Using CP2K 2026.2 with LDA, the defect formation energy is calculated for one candidate at a time, to find which of 9 tellurium vacancies has a value of 1.16 eV, within 0.04 eV. From previous calculations, the outward shift of the neighbours is known for all of the candidates. These values are collected in the table.

| candidate | crystal structure | defect | mean outward shift of neighbours (Å) |
|---|---|---|---|
| TiSnTe2S2 | P3m1 | Te vacancy (next to 3 Ti), cell of 23 atoms | 0.160 |
| Cd4Te3Se | R3m | Te vacancy, −3% biaxial strain in the (111) plane, cell of 31 atoms | −0.430 |
| GaGe3BiTe6 | R3m | Te vacancy (site 2 of 6), cell of 32 atoms | 0.315 |
| AgInTe2 | P-4m2 | Te vacancy, cell of 31 atoms | 0.002 |
| TiMoTe2Se2 | P-6m2 | Te vacancy, cell of 23 atoms | 0.287 |
| ScGe2SbTe5 | P3m1 | Te vacancy (next to 6 Ge), cell of 35 atoms | −0.096 |
| Al2TeSe | – | Te vacancy, sheet, cell of 35 atoms | −0.391 |
| As2Te3 | C2/m | Te vacancy (site 1 of 3), cell of 29 atoms | 0.085 |
| GaGe2SbTe5 | P3m1 | Te vacancy (next to 3 Ga), cell of 35 atoms | 0.316 |

Among tellurium vacancies, the defect formation energy has mostly been found to decrease as the outward shift of the neighbours becomes larger in earlier results, so this helped decide which candidate to try next.

The first candidate is the Te vacancy in ScGe2SbTe5, and its defect formation energy comes out as 2.68 eV. Since the result is above the target, a crystal with a larger outward shift of the neighbours is chosen next. This is the Te vacancy in GaGe2SbTe5, whose outward shift of the neighbours is 0.316 Å, and it gives 1.08 eV. The last two results give a straight line. The target lies at an outward shift of the neighbours of about 0.295 Å. Of the candidates left, the Te vacancy in TiMoTe2Se2 is closest (0.287 Å). It gives 1.50 eV. The result lies above the target, so the Te vacancy in GaGe3BiTe6 is tried next, as its outward shift of the neighbours is larger (0.315 Å). It gives 1.15 eV. The result is within the tolerance, which means this crystal is the answer, found after four runs.